Picking one of the crystals that contain gallium by its band gap

Which of 13 crystals that contain gallium has a band gap of 0.421 eV, within 0.100 eV? The band gap is computed one candidate at a time with LDA in the unnamed code.

The mean nearest-neighbour distance of every candidate is already known from previous calculations:

```
candidate,structure,mean nearest-neighbour distance (Å)
GaAlP2,P-4m2,2.34
GaCuO2,P6_3/mmc,1.86
La2GaInNi8,P-6m2,2.47
GaAlN2,Cm,1.89
GaAsTeSe2,R3m,2.64
Ga3InCu4O8,C2/m,1.86
GaAlN2,P3m1,1.89
Ga2BiAs,R3m,2.50
GaAlN2,P-4m2,1.89
Ga2In2Bi3F3,R3,2.40
Ga2BSb3,Cc,2.38
ScAl2GaO6,R3,1.88
Na2Ga3,I4/mmm,2.69
```

Among crystals that contain gallium, those with a larger mean nearest-neighbour distance have mostly had a smaller band gap in earlier results. That guides which candidate to try.

First up: GaAlN2 (P3m1), giving 3.086 eV. Since the value is too high, the next candidate is La2GaInNi8, whose mean nearest-neighbour distance is larger (2.47 Å). Result: 0.000 eV. A linear estimate from the last two points gives a mean nearest-neighbour distance of about 2.39 Å. Ga2In2Bi3F3 (2.40 Å) is nearest and gives 0.000 eV. Fell short. Next, GaAlP2, whose mean nearest-neighbour distance is smaller at 2.34 Å, gives 1.408 eV. Linear estimate: the target sits at a mean nearest-neighbour distance near 2.38 Å. Of the remaining candidates, Ga2BSb3 (2.38 Å) is closest, giving 0.366 eV. It matches 0.421 eV, which ends the search after five runs.